Goal: find, among 9 crystals of space group Cm, a crystal whose density is within 0.10 g/cm³ of 3.96 g/cm³. The density of each candidate is calculated separately with rev-vdW-DF2 in VASP.

Known values of mean atomic mass for all candidates:

```
candidate,mean atomic mass (u)
W3Se2S4,93
W4TeSe4S3,106
W3TeSe2S3,104
Mo4Te4Se3S,97
ZnSn7O8,64
Au3AsSeS2,116
CoNi2BrCl5,48
MoSeS,69
W2Mo2Te6SeS,120
```

Earlier results for crystals of space group Cm show that those with a higher mean atomic mass mostly have a higher density. This guides the choice of candidates.

We start with Mo4Te4Se3S: 7.10 g/cm³.

Too high. Next is CoNi2BrCl5, whose mean atomic mass is lower at 48 u. Result: 3.93 g/cm³.

The search therefore ends: this is the crystal sought.